For Cu2AgAu (Pmm2), which biaxial strain in the (001) plane brings the Fermi velocity to 9.511 ×10⁵ m/s, within 0.010 ×10⁵ m/s? We calculate it with LDA (VWN), using FLEUR MaX-R8.1. Before these calculations, the structures had been relaxed with PBEsol. Only -1, -0.5, 0, +0.5 and +1 % are possible settings for a run here.

Starting from 0 %, we obtain 9.426 ×10⁵ m/s.

That is too low. One run does not tell us which way to go, so we try -1 % next and get 9.613 ×10⁵ m/s.

From the last two runs, a straight line gives about -0.45 %. Closest available is -0.5 %, which gives 9.517 ×10⁵ m/s.

This is close enough to 9.511 ×10⁵ m/s, within the tolerance. The search ends after three runs.